Here's the question. We have 11 crystals that contain chlorine. Which one has a band gap of 3.39 eV, within 0.20 eV? We calculate the band gap with AM05 in Quantum ESPRESSO 7.5, one candidate at a time. The geometries here were relaxed with r2SCAN first. These calculations used them as they were. Here's the mean atomic mass of each candidate. That part is known already.

```
candidate,structure,mean atomic mass (u)
Cs2SnPbBr4Cl2,I4/mmm,98.2
Cs2SnPbBr2Cl4,I4/mmm,89.3
Cs2SnPbBrCl5,I4mm,84.9
LaTeCl,P4/nmm,100.7
SrClF,P4/nmm,47.4
Cs2SnPbCl6,Fm-3m,80.4
MgZn3Cl8,Immm,42.0
RbICl2,R-3m,70.8
KICl2,R-3m,59.2
SnClF,P4/nmm,57.7
CaClF,P4/nmm,31.5
```

We look at earlier results for crystals that contain chlorine. Those with a higher mean atomic mass mostly show a smaller band gap. So we choose with that in mind.

For RbICl2, the band gap is 2.07 eV. That's our starting point. Too low. So next we want a lower mean atomic mass. That's SnClF, at 57.7 u. It gives 2.34 eV. Below target. Next is MgZn3Cl8, whose mean atomic mass is lower, at 42.0 u. We get 2.89 eV. That's below the target. We go for a lower mean atomic mass: CaClF, with 31.5 u. Result: 5.61 eV. That was four runs in total. Put the results next to the search rule and we get a window for the mean atomic mass, from 31.5 u to 42.0 u. None of the untried crystals fits in that window. The nearest value we saw was for MgZn3Cl8: 2.89 eV.